The task is to find the share of In replaced by Al at which the maximum zone-centre vibration frequency of In4AsP3 (I2_12_12_1) reaches 323 cm⁻¹, within 7 cm⁻¹. This is determined by calculations with PET-MAD-S 1.6+D3(BJ) in UPET 0.3.1. Settings other than 0, 12.5, 62.5, 87.5 and 100 % cannot be run.

Run 1 at 100 % gives 468 cm⁻¹. Because the first run was made at an end setting and gave a value above the target, the search can continue on one side only. The next run uses 62.5 % and gives 443 cm⁻¹.

The result moved toward the target without reaching it, so the setting is taken further to 12.5 %, giving 408 cm⁻¹. The last step went in the right direction but not far enough, so the next run is at 0 %. It gives 327 cm⁻¹. This is within the tolerance, and the search ends.